This entry records a search among 13 films with (11-20) faces for an ionisation energy of 4.688 eV, within 0.070 eV. I run PBE in GPAW for one candidate at a time. The geometries come from an earlier relaxation with PBEsol. Below is the band gap of each candidate, taken from earlier calculations.

```
candidate            crystal structure                     film  band gap (eV)
GaInP2(11-20)                      R3m                    6.0 Å           0.52
SnPbTeSe(11-20)                    R3m                    4.4 Å           1.08
InAlN2(11-20)                     P3m1                    6.6 Å           1.21
SrZn2SbAs(11-20)                  P3m1                    4.3 Å           1.47
B2PN(11-20)                       P3m1                    5.8 Å           0.87
GaTlAsP(11-20)                    P3m1                    4.1 Å           1.68
KNaF2(11-20)                      R-3m                    8.7 Å           4.76
Hg2SeS(11-20)                     P3m1                    8.5 Å           0.95
RbTiPBr2(11-20)                  P-6m2                    4.2 Å           0.58
CsBrF6(11-20)                      R-3                   11.9 Å           3.88
In2CS(11-20)                       R3m                    5.7 Å           0.45
Zn2Cd2SeS3(11-20)                    –   8 Å, Se at the surface           2.16
Mg5Si5Sb2As8(11-20)                  –  10 Å, Sb at the surface           0.32
```

Earlier results for films with (11-20) faces show that those with a larger band gap mostly have a higher ionisation energy. I use this to guide the choice.

Starting with GaInP2(11-20), I obtain an ionisation energy of 5.300 eV. To bring the value down I go to a smaller band gap: Mg5Si5Sb2As8(11-20) at 0.32 eV gives 4.529 eV. The result is too low. Next is In2CS(11-20), whose band gap is larger at 0.45 eV, and it gives 4.734 eV. That matches the target of 4.688 eV, so the search ends here after three runs.